**Finding the share of La replaced by Sc that gives LaAlO3 (cubic perovskite) a wanted band gap**

At which share of La replaced by Sc does the band gap of LaAlO3 (cubic perovskite) reach 1.50 eV, within 0.09 eV? This is answered with PBEsol calculations in CP2K 2026.2. Structural relaxation was done first, with r2SCAN, and the calculations here were run on the resulting structures. Only the following settings can be run: 0, 25, 50, 75 and 100 %.

Starting at 0 %, the value comes out as 3.21 eV. First run: extreme setting, value too high. Only the settings on one side remain, so 50 % comes next. Result: 1.93 eV. From the last two results, a straight line meets the target at roughly 67 %. The run at 75 %, the closest available, gives 1.68 eV. The linear estimate from the last two runs is about 93 %. The nearest setting that can be used is 100 %. It gives 1.44 eV. That is close enough to the target 1.50 eV, and the search ends after four runs.